This search varies the biaxial strain in the (110) plane for GaCuSe2 (I-42d). The target band gap is 0.61 eV, within 0.01 eV. Each run is a calculation with r2SCAN+D3(BJ) in the unnamed code. Only the settings 0, +0.75, +1.5 and +2.25 % can be computed.

Start at 0 %. The run gives 0.64 eV.

The first run used a setting at one end of the range. Its value was too high. Only settings on one side remain. The next run uses +0.75 %. It gives 0.60 eV. This lies within the tolerance. The search is complete after two runs.